Density of states near the Fermi level as a selection criterion for films that contain molybdenum

Among 13 films that contain molybdenum, the one with a density of states near the Fermi level of 0.32 states/eV per atom, within 0.03 states/eV per atom, is sought. The density of states near the Fermi level is calculated with r2SCAN in the unnamed code for one candidate at a time.

Earlier calculations provide the mean nearest-neighbour distance for each candidate. These values are collected below.

| candidate | crystal structure | film | mean nearest-neighbour distance (Å) |
|---|---|---|---|
| ZrMoN2(11-20) | P-6m2 | 7.4 Å | 2.10 |
| W3Mo(010) | Cmmm | 9.0 Å | 2.67 |
| NbW2Mo4(001) | – | 10 Å, Nb at the surface | 2.65 |
| W2MoSi6(001) | C2/m | 8.9 Å | 2.51 |
| Mo2O3(10-11) | R-3c | 9.7 Å | 1.99 |
| Co2MoB4(001) | Immm | 18.5 Å | 1.92 |
| TiMo3C2N2(11-20) | P-3m1 | 5.7 Å | 2.03 |
| Ti3Ta2Mo5(010) | – | 12 Å, Ta at the surface | 2.68 |
| TaMoO4(100) | Cmmm | 3.5 Å | 1.95 |
| Nb2Mo3(110) | C2/m | 12.7 Å | 2.68 |
| NbMo5(100) | P2/m | 8.3 Å | 2.58 |
| Ti3MoSi2C6(100) | C2 | 4.8 Å | 1.86 |
| TiCoMo(010) | Ima2 | 11.7 Å | 2.45 |

Candidates are selected using a trend found in earlier results for films that contain molybdenum: those with a larger mean nearest-neighbour distance mostly have a higher density of states near the Fermi level.

1. For Ti3Ta2Mo5(010), the first candidate, the calculated density of states near the Fermi level is 1.05 states/eV per atom.
2. The last result exceeds the target. A candidate with a smaller mean nearest-neighbour distance is therefore calculated: Co2MoB4(001) (1.92 Å), which yields 0.32 states/eV per atom.

The target is thereby met within the tolerance, and this crystal is taken as the one looked for.